Using PBEsol in Quantum ESPRESSO, the volume per atom of La2Sc2SiSn (I4mm) is calculated at several values of the biaxial strain in the (001) plane until it comes to 26.65 Å³, within 0.03 Å³. Possible runs are restricted to the settings -0.5, 0, +0.5 and +1 %.

Run 1 is at 0 %. It gives 26.29 Å³.

The value so far is too low. Since stretching a crystal usually gives it more volume, the next setting should lie on the side that corrects this, so the next run uses +1 %. It gives 26.64 Å³. Since this lies within the tolerance, the setting is accepted and the search ends.